## Finding the biaxial strain in the (001) plane that gives Ge (diamond) a chosen strain normal to the plane

The question here is at which biaxial strain in the (001) plane the strain normal to the plane of Ge (diamond) reaches 1.06 %, to within 0.10 %. We answer it with PBEsol calculations in VASP. Keep in mind that the search is limited to the settings -1.5, -0.75, +0.75 and +1.5 %, because runs can only be carried out at these.

To start, we try +0.75 %, which gives -0.58 %. The result so far is too low. Since a crystal that is stretched in a plane usually gets thinner across it, the next setting should lie on the side that corrects this, so we ran -0.75 %, which gave 0.57 %.

Assuming the result changes linearly through the last two runs, the target lies at about -1.39 %. Using the nearest possible setting, -1.5 %, we obtain 1.13 %. This result meets the target within the tolerance, so we stopped the search at this point.